Target formation energy in crystals of space group C2/c: candidate search

Which of 12 crystals of space group C2/c has a formation energy of −0.7964 eV/atom, within 0.1000 eV/atom? The formation energy is calculated with PBEsol in VASP for one candidate at a time.

For each candidate the mean atomic mass is known in advance:

\begin{tabular}{lr}
\hline
candidate & mean atomic mass (u) \\
\hline
TaW2Mo & 161 \\
Cu2GeO2 & 46 \\
LiVO3 & 21 \\
Si6Sn5 & 69 \\
Pd4B3 & 65 \\
Fe4Co & 56 \\
CsLuC2O6 & 43 \\
AgS & 70 \\
LuAlSi2O7 & 34 \\
Au2GeO2 & 100 \\
LuScSi2O7 & 35 \\
Ag2GeO2 & 64 \\
\hline
\end{tabular}

Guide for the choice: in earlier results on crystals of space group C2/c, those with a higher mean atomic mass mostly had a higher formation energy.

Starting with Pd4B3, the calculation gives −0.1142 eV/atom.

Above target. Cu2GeO2, whose mean atomic mass is lower at 46 u, gives −0.7350 eV/atom.

This crystal satisfies the search for −0.7964 eV/atom. Total: two runs.